Among 12 tantalum-doped crystals that contain oxygen, I'm looking for one whose change in volume per atom comes to −0.71 %, within 0.10 %. Method: PBEsol in the unnamed code, one candidate per run. For each candidate, the distance to the site's neighbours from earlier calculations is as follows.

| candidate | crystal structure | defect | mean distance to neighbours (Å) |
|---|---|---|---|
| ZrHf2TiO8 | P-42m | Ta-doped, cell of 48 atoms | 2.15 |
| Ti2FeCuO6 | R3 | Ta-doped, cell of 40 atoms | 1.99 |
| Sr2AlMoO6 | Fm-3m | Ta-doped, cell of 40 atoms | 1.97 |
| CaMoO4 | I4_1/a | Ta-doped, cell of 48 atoms | 1.87 |
| KNbO3 | Amm2 | Ta-doped, cell of 40 atoms | 2.00 |
| LaSbO4 | Pbcn | Ta-doped, cell of 48 atoms | 2.00 |
| Ba2ZrO4 | I4/mmm | Ta-doped, cell of 35 atoms | 2.01 |
| Sr2Ti3O8 | C2/m | Ta-doped, cell of 26 atoms | 2.00 |
| ZrTi3O8 | Pm | Ta-doped, cell of 24 atoms | 1.93 |
| Ti2SiGeO8 | Immm | Ta-doped, cell of 36 atoms | 1.97 |
| Y2O3 | C2/m | Ta-doped, cell of 45 atoms | 2.26 |
| LaYNb2O8 | C2 | Ta-doped, cell of 24 atoms | 1.90 |

Guide for the choice: in earlier results for tantalum-doped crystals that contain oxygen, those with a larger distance to the site's neighbours mostly have a smaller change in volume per atom.

1. First candidate: Ta-doped Ti2SiGeO8. Its change in volume per atom comes out at 1.29 %.
2. The result is above the target, so the next candidate should have a larger distance to the site's neighbours. Ta-doped ZrHf2TiO8 has 2.15 Å and comes out at −0.56 %.
3. Too high. Going to a larger distance to the site's neighbours, I picked Ta-doped Y2O3 (2.26 Å), which gives −0.99 %.

Nothing found after three runs. The goal was −0.71 %, and the results point to a distance to the site's neighbours somewhere between 2.15 Å and 2.26 Å. No candidate left to try sits in that range. The nearest value came from Ta-doped ZrHf2TiO8, with −0.56 %.